The aim was to identify which of 14 films with (110) faces had an ionisation energy of 6.299 eV within 0.200 eV. Candidates were calculated one after the other with HSEsol in VASP. Prior to these calculations, the structures were relaxed with PBEsol. Values of the band gap from earlier calculations were available for all candidates and are given below.

| candidate | crystal structure | film | band gap (eV) |
|---|---|---|---|
| YScIn2N4(110) | – | 9 Å, Y at the surface | 0.649 |
| NaCl(110) | rock salt | 21.8 Å | 5.692 |
| Hg2TeSe(110) | Pmc2_1 | 3.9 Å | 1.562 |
| AgBr(110) | – | 14 Å, Ag at the surface | 1.917 |
| MgZn2O3(110) | – | 9 Å, Mg at the surface | 2.328 |
| Zn5Se2S3(110) | – | 10 Å, Se at the surface | 3.179 |
| HgTe(110) | zinc blende | 11.5 Å | 0.955 |
| Sc2Ga3N5(110) | – | 8 Å, Sc at the surface | 1.526 |
| Zn5Te2S3(110) | – | 10 Å, Te at the surface | 1.980 |
| ZnSnSb2(110) | I-42d | 8.9 Å | 0.498 |
| TiO2(110) | I4_1/amd | 6.7 Å | 3.681 |
| BaTe(110) | rock salt | 9.8 Å | 2.179 |
| CaCl2(110) | fluorite | 4.7 Å | 5.962 |
| Ga2BiAs(110) | – | 9 Å, As at the surface | 0.435 |

Among films with (110) faces, a larger band gap had mostly gone with a higher ionisation energy in earlier results, and this was used to select the next candidate.

The calculation for CaCl2(110), the first candidate, yielded 7.564 eV. The result exceeded the target, so a candidate with a smaller band gap was calculated next. For TiO2(110), with 3.681 eV, the result was 7.571 eV. The value for TiO2(110) did not follow the rule of thumb and lay further from the target. The band gap alone thus did not decide the outcome, and the search proceeded. As the result was too high, Zn5Te2S3(110) followed, with a smaller band gap of 1.980 eV. It gave 5.142 eV. Drawing a straight line through the last two results gave an estimated band gap of about 2.790 eV. The closest remaining candidate was Zn5Se2S3(110), with 3.179 eV, which gave 6.385 eV. The result met the target of 6.299 eV within the tolerance, and this crystal was taken as the one sought.